This brief seeks the biaxial strain in the (0001) plane that brings the volume per atom of Sc2AlGaN4 (P3m1) to 12.726 Å³ within 0.010 Å³, using CHGNet 0.3.0 in the chgnet package. The available settings are limited to -0.8, 0, +0.8 and +1.6 %.

Starting at 0 % gives 12.803 Å³.

With the result too high and given that stretching a crystal usually gives it more volume, the search moves to -0.8 %: 12.720 Å³.

That is close enough to 12.726 Å³, and the search finishes here.

Interpolation between the runs puts exactly 12.726 Å³ at about -0.742 %.